Searching over the share of Sr replaced by Mg for a target transverse speed of sound in SrO (rock salt)

Our question concerns SrO (rock salt): for which share of Sr replaced by Mg is its transverse speed of sound equal to 2.9 km/s, within a tolerance of 0.1 km/s? We answer it by calculation, using LAMMPS with rigid-ion Morse. The available settings are limited to 0, 25, 50 and 75 %, and the answer must be sought among these.

The first run, at 50 %, gives 3.6 km/s. The result exceeds the target. With only one point, the right direction is unknown, so a second calculation follows at 75 %. It gives 4.2 km/s. If we draw a straight line through the last two runs, it meets the target at roughly 21 %. We therefore take the nearest available setting, 25 %, and obtain 3.2 km/s. The last two runs define a straight line, which crosses the target at approximately 10 %. At the nearest available setting, 0 %, we obtain 2.9 km/s. The result meets the target of 2.9 km/s within the tolerance, and no further runs are needed.

The following table summarizes the runs discussed so far, arranged in the sequence in which they were performed.

```
share replaced (%)	transverse speed of sound (km/s)
50	3.6
75	4.2
25	3.2
0	2.9
```